Matching a desired electron affinity within a set of films with (11-20) faces that contain phosphorus

Among 10 films with (11-20) faces that contain phosphorus, I looked for one with an electron affinity of 5.340 eV within 0.050 eV, calculating the electron affinity with LDA in Quantum ESPRESSO 7.5 for one candidate at a time.

Table 1 lists the band gap of each candidate, taken from earlier calculations.

| candidate | crystal structure | film | band gap (eV) |
|---|---|---|---|
| BaCuP(11-20) | P6_3/mmc | 4.1 Å | 0.7 |
| Al2Ga2In2As5P(11-20) | – | 8 Å, P at the surface | 1.0 |
| AlGaPN(11-20) | P3m1 | 5.2 Å | 1.5 |
| GaBP2(11-20) | R3m | 3.5 Å | 1.5 |
| B3SbAsP(11-20) | P3m1 | 6.8 Å | 0.3 |
| GaP(11-20) | wurtzite | 7.6 Å | 1.6 |
| Al2Ga3As2P3(11-20) | R3m | 5.8 Å | 0.2 |
| AlGa4P5(11-20) | R3m | 5.7 Å | 0.3 |
| Ga2SbP(11-20) | – | 8 Å, Sb at the surface | 0.8 |
| GaAlP2(11-20) | P3m1 | 5.7 Å | 1.1 |

Among films with (11-20) faces that contain phosphorus, a larger band gap has in earlier calculations mostly gone together with a smaller electron affinity, and I relied on this to choose the next candidate.

The first candidate was GaAlP2(11-20), for which I obtained an electron affinity of 4.836 eV. This is too low, so I turned to a crystal with a smaller band gap: BaCuP(11-20), whose band gap is 0.7 eV. It gave 2.281 eV. For BaCuP(11-20) the value moved away from the target rather than toward it. The band gap therefore does not account for everything, but I kept using it as a guide. Since the result is below the target, the next candidate was Al2Ga3As2P3(11-20), with a smaller band gap of 0.2 eV. This gave 5.290 eV. This matches the target of 5.340 eV within the tolerance, so the search ended here after three runs.